### Dependence of the film height of Ga2SeS (single layer) on biaxial strain in its plane

At what biaxial strain in its plane does the film height of Ga2SeS (single layer) come to 4.803 Å, within 0.007 Å? Calculations with PBEsol in GPAW answer this. The runs are restricted to -2, -1, 0, +1 and +2 %.

Run one, at -1 %, gives 4.765 Å. The value is too low, and one run does not show which way to go, so -2 % is tried next: 4.800 Å. The target of 4.803 Å is thus met within the tolerance.